**Finding the biaxial strain in the (100) plane that gives TaWMo2P4 (Cm) a chosen volume per atom**

Our task is to find the biaxial strain in the (100) plane for which the volume per atom of TaWMo2P4 (Cm) comes to 14.709 Å³, allowing a deviation of 0.040 Å³. The calculations are done with PBE in VASP 6.6.1. The available settings are -2, -1, 0, +1 and +2 %. Any answer therefore has to be one of these values.

Our first calculation is at 0 %. The result is 14.914 Å³. The result so far is too high. Since stretching a crystal usually gives it more volume, the next setting should lie on the side that corrects this, so we ran -1 %, which gave 14.696 Å³. That is close enough to the target of 14.709 Å³, and no further runs were needed. In total the search took two runs. For exactly 14.709 Å³, interpolation between the runs points to roughly -0.94 %.